The search seeks, among 12 crystals that contain magnesium, one with a minimum direct gap of 2.01 eV to within 0.05 eV, calculating each candidate in turn with optB88-vdW in SIESTA 5.4.2. Structural relaxation preceded the calculations and was done with PBEsol.

The candidates, with their known mean atomic mass:

| candidate | structure | mean atomic mass (u) |
|---|---|---|
| MgCr2O4 | I4_1/amd | 27.47 |
| MgSe | wurtzite | 51.64 |
| ScAlMgO4 | R3m | 22.89 |
| MgCrO4 | Cmcm | 23.38 |
| MgZn3Se2S2 | P3m1 | 55.31 |
| MgZn2O3 | Cc | 33.84 |
| Mg3TeSeS | P3m1 | 51.92 |
| MgZn2SeS2 | P3m1 | 49.69 |
| CaMg2Sb2 | P-3m1 | 66.44 |
| MgGa3InCdO8 | R3m | 42.05 |
| Mg2SiSnN4 | I-4 | 31.43 |
| MgSnO3 | R-3 | 38.20 |

Earlier results for crystals that contain magnesium show that those with a higher mean atomic mass mostly have a smaller minimum direct gap, which guides the choice of candidates. The first calculation, of MgSnO3, yields 2.91 eV. Too high, so the search turns to a higher mean atomic mass, choosing Mg3TeSeS (51.92 u), which gives 1.59 eV. A straight line through the last two results puts the target at a mean atomic mass of about 47.55 u. Of those left, MgZn2SeS2 comes nearest (49.69 u) and gives 2.02 eV. This crystal is therefore the one sought, and the search ends.